The aim is to find the strain along [001] under uniaxial stress at which the band gap of SiO2 (rutile) reaches 5.28 eV within 0.02 eV. Each run uses PBEsol in GPAW. Only the settings -3, -2, -1 and 0 % are available for calculation.

Run 1 is at 0 % and gives 5.17 eV. A value that is too low at the end of the range leaves only one direction open. This was the case for the first run. The next run used -1 %. The calculation gave 5.29 eV. This result matches the target of 5.28 eV within the tolerance. The search ends here, after two runs. An interpolation between the runs gives about -0.92 % for exactly 5.28 eV.